Searching crystals of two elements for a target volume per atom

We want a crystal with a volume per atom of 30.88 Å³, give or take 0.80 Å³, from a set of 11 crystals of two elements. Each candidate gets its own BLYP+D4 calculation in VASP. The mean atomic mass of every candidate is already known and listed below.

```
candidate           mean atomic mass (u)
ScAl3 (Cu3Au type)                 31.48
BiS (CsCl type)                   120.52
BaO2 (I4/mmm)                      56.44
BN (R3m)                           12.41
TiCo (CsCl type)                   53.40
MnSb (NiAs type)                   88.35
TlBr (CsCl type)                  142.14
TaN (rock salt)                    97.48
WC (Cmmm)                          97.93
TiO2 (I4_1/amd)                    26.62
FeI2 (CdI2 type)                  103.21
```

Earlier results for crystals of two elements show that those with a higher mean atomic mass mostly have a larger volume per atom. We use this to choose the next candidate. First up is TlBr, with a volume per atom of 35.55 Å³. That is above the target. A crystal with a lower mean atomic mass should help, so FeI2 (103.21 u) is next, giving 30.54 Å³. That fits the target of 30.88 Å³. The crystal is found after two runs.